Adjusting the biaxial strain in the (0001) plane to set the volume per atom of LuScO3 (P3m1)

For LuScO3 (P3m1), the aim was to find the biaxial strain in the (0001) plane at which the volume per atom came to 11.694 Å³, to within 0.010 Å³. This was done by calculations with PBEsol, using VASP. No settings other than 0, +0.8, +1.6 and +2.4 % could be used for the runs.

Starting at +0.8 %, the calculation gave 11.622 Å³.
The value obtained so far was too low. Since stretching a crystal usually gives it more volume, the next run used +2.4 %, which gave 11.775 Å³.
A straight line through the two most recent runs met the target at roughly +1.55 %. Since +1.6 % was the nearest available setting, it was taken next. It gave 11.699 Å³.
This result met the target of 11.694 Å³ within the tolerance, which ended the search after three runs.